### Selecting a crystal by isotopically pure lattice thermal conductivity at 300 K from among crystals of space group P-43m

The aim is to find, among 13 crystals of space group P-43m, one with an isotopically pure lattice thermal conductivity at 300 K of 39.29 W/(m K) within 2.00 W/(m K). Candidates are calculated one by one using r2SCAN in VASP 6.6.1. For all candidates, the mean atomic mass is available in advance:

| candidate | mean atomic mass (u) |
|---|---|
| In4SbP3 | 84.25 |
| MgZn3Te4 | 91.36 |
| MgCd3Se4 | 84.68 |
| GaAl3N4 | 25.84 |
| Ga4BiP3 | 72.60 |
| Ga4BiAs3 | 89.08 |
| BeCd3Se4 | 82.77 |
| Ga3InP4 | 55.99 |
| Cd4Te3Se | 113.93 |
| Ga4SbP3 | 61.70 |
| Ga3InSb4 | 101.38 |
| In4BiP3 | 95.15 |
| Mg3ZnO4 | 25.29 |

For crystals of space group P-43m, earlier calculations indicate that a lower isotopically pure lattice thermal conductivity at 300 K mostly accompanies a higher mean atomic mass. The candidates are ranked accordingly.

The calculation for MgZn3Te4, the first candidate, yields an isotopically pure lattice thermal conductivity at 300 K of 12.14 W/(m K). As the value falls short of the target, a crystal with a lower mean atomic mass is chosen next. This is Ga4BiP3, at 72.60 u, and the result is 19.99 W/(m K). From the last two results, a linear estimate places the target at about 26.48 u in mean atomic mass. Among those left, GaAl3N4 is nearest, with 25.84 u, and returns 134.22 W/(m K). A straight line through the last two results puts the target at a mean atomic mass of about 64.70 u. Of the remaining candidates, Ga4SbP3 comes closest (61.70 u), and it gives 36.55 W/(m K). Linear estimate for the mean atomic mass at the target: about 60.69 u. Nearest remaining candidate: Ga3InP4, at 55.99 u, giving 64.47 W/(m K). The search ends here without a match. On the basis of the results so far and the rule guiding the search, the wanted crystal should have a mean atomic mass between 55.99 u and 61.70 u, but none of the candidates not yet calculated falls in that range. The closest result was that of Ga4SbP3, at 36.55 W/(m K).